We searched for the strain along [001] under uniaxial stress that brings the transverse strain of LaAlO3 (I4/mcm) to 0.8 % within 0.1 %, using PET-MAD-S 1.6 in UPET. The calculations are limited to -3, -1.5, +1.5 and +3 %.

A first calculation at +3 % yields -0.7 %.

Because a crystal that is stretched in one direction usually shrinks across it, a result that is too low points to +1.5 %. That run gives -0.4 %.

From a straight line through the last two runs, the estimate is -4.5 %. The run at -3 %, nearest to it, gives 0.8 %.

That matches 0.8 % within tolerance, so the search stops here, after three runs.

The full sequence of runs is given below.

\begin{tabular}{lr}
\hline
strain (\%) & transverse strain (\%) \\
\hline
3 & -0.7 \\
1.5 & -0.4 \\
-3 & 0.8 \\
\hline
\end{tabular}